Finding a crystal of the desired band gap among crystals that contain germanium

The search covered 13 crystals that contain germanium, and the aim was a band gap of 1.25 eV, within 0.10 eV. The band gap was obtained for each candidate in turn with rSCAN in VASP. Before these calculations, the structures had been relaxed with a different method, PBEsol.

The mean atomic mass of each candidate was already known and is listed in the following table.

| candidate | mean atomic mass (u) |
|---|---|
| SiGeO4 (P-42_1m) | 27.5 |
| ZrHfGe2O6 (P4/mmm) | 51.1 |
| GePb4Te4Se (R3m) | 149.1 |
| Hf3Ge3N8 (P-6) | 61.8 |
| Ge3Sn3N8 (P-6) | 49.0 |
| Sc2AlAuGe2 (Pmm2) | 76.5 |
| SiGe3O8 (P2/m) | 31.2 |
| Si3Ge2PbC2 (P3m1) | 57.6 |
| CaCd3Ge (P4/nmm) | 90.0 |
| Si2Ge2SnC (Imm2) | 55.4 |
| Ti3NbSi2Ge2 (Pmmm) | 54.7 |
| ZrGe2N4 (R3m) | 41.8 |
| SiGe15 (P3m1) | 69.8 |

For crystals that contain germanium, earlier work had found that the band gap tended to be smaller when the mean atomic mass was higher. This served as a guide in choosing candidates.

Starting with SiGeO4, the calculation gave 3.71 eV. Too high a value led to CaCd3Ge, whose mean atomic mass of 90.0 u was higher. The calculation gave 0.00 eV. By a linear estimate through the last two results, the target lay at a mean atomic mass of about 68.9 u. Of those not yet calculated, SiGe15, at 69.8 u, came closest. It gave 0.25 eV. Too low a value led to ZrGe2N4, whose mean atomic mass of 41.8 u was lower. The calculation gave 1.31 eV. The crystal examined last was accordingly the one being looked for.